This memo describes a search among 10 crystals of space group Pmm2 for one with a maximum zone-centre phonon frequency without LO shift of 618.1 cm⁻¹, within 20.0 cm⁻¹. Candidates are calculated one by one with LDA in CP2K 2026.2. Known values of the mean atomic mass for the candidates are as follows.

\begin{tabular}{lr}
\hline
candidate & mean atomic mass (u) \\
\hline
GaInSbAs & 95.3 \\
Al3BAs2P2 & 37.9 \\
Si2GeC & 35.2 \\
Cu3Ag3Sn2 & 94.0 \\
GaInSbN & 80.1 \\
InBSbAs & 80.6 \\
Cr2SbIBr2 & 85.4 \\
GaInBiP & 106.1 \\
AlGaIn2Bi2As2 & 111.8 \\
GaInSbP & 84.3 \\
\hline
\end{tabular}

Within crystals of space group Pmm2, earlier results show a lower maximum zone-centre phonon frequency without LO shift for most of those with a higher mean atomic mass. This serves as a guide in choosing among the candidates.

The search begins with Cu3Ag3Sn2. Its maximum zone-centre phonon frequency without LO shift is calculated as 193.4 cm⁻¹. The result lies below the target, so Si2GeC is taken next because of its lower mean atomic mass of 35.2 u. It gives 627.9 cm⁻¹. This crystal matches the target of 618.1 cm⁻¹ within the tolerance. The search ends after two runs.